### Finding the biaxial strain in the (0001) plane that gives Si3Ge4Sn (R3m) a desired density

At which biaxial strain in the (0001) plane does the density of Si3Ge4Sn (R3m) come to 4.380 g/cm³, within a tolerance of 0.010 g/cm³? To answer this, a series of PBE calculations was run in VASP. Calculations are available only at -2.25, -1.5, -0.75 and 0 %, so the answer can be given only in terms of these settings.

A first calculation at 0 % gives a value of 4.307 g/cm³. The present value is too low. Given that stretching a crystal usually lowers its density, the appropriate step is towards -1.5 %, and the run at that setting returned 4.409 g/cm³. The last two runs, joined by a straight line, suggest that the target lies at about -1.07 %. The next run therefore uses -0.75 %, the nearest setting available, and gives 4.358 g/cm³. Since the target of 4.380 g/cm³ falls between the results at -1.5 % and -0.75 %, two adjacent settings, and neither is within the tolerance, the search concludes without a match. The nearer of the two is -0.75 %, which gave 4.358 g/cm³, and a linear interpolation suggests that the target would be reached near -1.07 %.